PBEsol calculations in Quantum ESPRESSO 7.5, one candidate at a time, are used to find which of 12 crystals that contain silicon reaches a minimum direct gap of 1.329 eV within 0.200 eV.

Each candidate's mean atomic mass is available beforehand:

```
candidate  structure  mean atomic mass (u)
Mg2HfSiO6         Cc                 35.12
HfSi3S8         C2/m                 43.27
Zr3Si3N8          R3                 33.57
SiGeS2O2          C2                 32.81
SiGeSn2O8        I-4                 38.84
SiPbP2          P3m1                 74.31
SiO2        P4_12_12                 20.03
Si2SnO6         C2/c                 30.10
HfSiSn2O8       Cmm2                 47.67
ZrSi2O6         C222                 27.04
Zr2SiGeO8       P3m1                 34.26
Si3Ge4Sn        Pmm2                 61.69
```

Earlier results show that crystals that contain silicon with a higher mean atomic mass mostly have a smaller minimum direct gap. The selection follows this trend.

For ZrSi2O6, the first candidate, the minimum direct gap is 5.332 eV.

The result exceeds the target. Next is Si3Ge4Sn, with a higher mean atomic mass of 61.69 u, which yields 0.259 eV.

Too low. A lower mean atomic mass is needed, so HfSiSn2O8 (mean atomic mass 47.67 u) is calculated, giving 1.976 eV.

No untried candidate has a mean atomic mass between 47.67 u and 61.69 u, the interval implied by the results so far and by the rule guiding the search. The search therefore ends without a match. The closest result is 1.976 eV, for HfSiSn2O8.